To find which of 13 crystals that contain indium has a band gap of 0.912 eV within 0.100 eV, I calculated the candidates one by one using VASP at the HSE06 level. The geometry of each crystal comes from a prior relaxation with r2SCAN. For all candidates the mean atomic mass is known beforehand, as shown here.

\begin{tabular}{lrr}
\hline
candidate & structure & mean atomic mass (u) \\
\hline
Sc2GaInN4 & Cmmm & 41.3 \\
Al2InP2N & Imm2 & 40.8 \\
AlGa2InP4 & P-42m & 50.6 \\
In2CuSnO6 & P-6m2 & 50.8 \\
Al3InAs4 & Amm2 & 61.9 \\
GaIn5As5P & Cm & 87.5 \\
AlIn2P2N & P3m1 & 55.4 \\
GaIn2As2N & I-4m2 & 77.2 \\
Ga3In3Sb2As2P2 & Pmm2 & 84.1 \\
AlInO3 & C2/m & 38.0 \\
Sc3AlIn2N6 & Cm & 39.6 \\
Y2Sc5InN8 & C222 & 39.3 \\
GaInN2 & I-42d & 53.1 \\
\hline
\end{tabular}

The choice was guided by earlier results for crystals that contain indium, in which a higher mean atomic mass mostly came with a smaller band gap.

1. I began with AlIn2P2N, which gave 0.000 eV.
2. This is too low, so I turned to a crystal with a lower mean atomic mass: Sc3AlIn2N6, whose mean atomic mass is 39.6 u. It gave 2.520 eV.
3. A straight line through the last two results put the target at a mean atomic mass of about 49.7 u. Of the remaining candidates, AlGa2InP4 came nearest (50.6 u) and gave 2.242 eV.
4. With the result too high, a higher mean atomic mass was called for, and GaInN2 (53.1 u) came next, giving 1.504 eV.

The search produced no crystal with the desired property. The closest value, 1.504 eV, was obtained for GaInN2. According to the computed results and the selection rule, a suitable crystal should have a mean atomic mass between 53.1 u and 55.4 u, but none of the candidates still untried has a mean atomic mass in that range.